Selection of a crystal by band gap from crystals of two elements

The aim was to find which of 14 crystals of two elements had a band gap of 3.083 eV, within 0.200 eV. The band gap was calculated with HSE06 in VASP, one candidate at a time. Before these calculations, all structures had been relaxed using PBE.

The mean atomic mass was already known for every candidate, as listed below.

| candidate | mean atomic mass (u) |
|---|---|
| MgTe (wurtzite) | 76.0 |
| MgSe (wurtzite) | 51.6 |
| GaBi (zinc blende) | 139.4 |
| PdS2 (Pa-3) | 56.8 |
| Hg3Bi2 (P-3m1) | 203.9 |
| Nb2O5 (Cmmm) | 38.0 |
| TiO2 (P4_2/nmc) | 26.6 |
| NbP (NiAs type) | 61.9 |
| ZrO2 (fluorite) | 41.1 |
| NaS (P-62m) | 27.5 |
| Li2O (Pn-3m) | 10.0 |
| HgSe (zinc blende) | 139.8 |
| ZnF2 (rutile) | 34.5 |
| GeO2 (P6_3/mmc) | 34.9 |

Earlier results for crystals of two elements had shown that those with a higher mean atomic mass mostly had a smaller band gap. This guided the choice of candidates.

The search started with TiO2, for which the result was 4.031 eV.

This was too high, so a crystal with a higher mean atomic mass came next: MgSe, with 51.6 u. It gave 3.536 eV.

A linear estimate through the last two results suggested a mean atomic mass near 74.5 u. The nearest remaining candidate, MgTe at 76.0 u, yielded 3.132 eV.

The result matched the target of 3.083 eV within the tolerance, so this crystal was the one sought.